This search determines the biaxial strain in the (0001) plane that gives ScAuO2 (P6_3/mmc) a volume per atom of 13.37 Å³ within 0.02 Å³. Each run is a PBEsol calculation in Quantum ESPRESSO. Only the following settings can be computed: -1, -0.5, 0, +0.5 and +1 %.

The initial run is at 0 %. It gives 13.55 Å³.

So far the result is too high. It is known that stretching a crystal usually gives it more volume. This points to −0.5 % as the next setting, and it gives 13.46 Å³.

The last two runs define a straight line that meets the target at about −1.00 %. Running at the nearest available setting, −1 %, gives 13.36 Å³.

This is within the tolerance, and the search ends here.